**Controlling the density of In2Ag (I4/mmm) with the pressure**

We want to find the pressure at which the density of In2Ag (I4/mmm) reaches 8.30 g/cm³, within 0.02 g/cm³. To answer this, we run SevenNet-0 calculations in SevenNet 0.13.0. The settings open to us are limited to 0, 0.5, 1, 1.5 and 2 GPa, so only these can be considered.

At 0.5 GPa, the first calculation yields 8.16 g/cm³. The result is too low. Physics helps with the next choice here: pressure raises the density. Following this, we move to 1 GPa, which gives 8.24 g/cm³.

A linear estimate from the last two runs points to about 1.38 GPa. The nearest setting we can use is 1.5 GPa, and it gives 8.31 g/cm³. This is within the tolerance, so the search ends here.

To close, the runs are set out below in the sequence in which they were done.

| pressure (GPa) | density (g/cm³) |
|---|---|
| 0.5 | 8.16 |
| 1 | 8.24 |
| 1.5 | 8.31 |